**Finding the pressure that gives Ru (hcp) a desired mean nearest-neighbour distance**

This section seeks the pressure at which Ru (hcp) attains a mean nearest-neighbour distance of 2.6150 Å, to within 0.0020 Å, using r2SCAN as implemented in the unnamed plane-wave code. Calculations are available only at 0, 4, 8, 12 and 16 GPa, so the answer can be given only in terms of these settings.

A first calculation at 4 GPa gives a value of 2.6328 Å.

The value obtained so far is too high, and since pressure usually brings the atoms closer together, the next run was placed at 12 GPa, which gave 2.6150 Å.

The result is thus within the tolerance, which concludes the search after two runs.